To find the share of C replaced by N at which the lattice parameter a of C (diamond) comes to 3.5567 Å (within 0.0004 Å), I ran PET-OMat-S+D3(BJ) calculations in UPET. Keep in mind that calculations could only be done for 0, 1.85, 3.12 and 6.25 %.

I began at 6.25 % and got 3.5507 Å.

With the first run at the end of the range already too low, the search could only move one way. Running 1.85 % gave 3.5566 Å.

With that, the target is met within tolerance and no further runs are needed.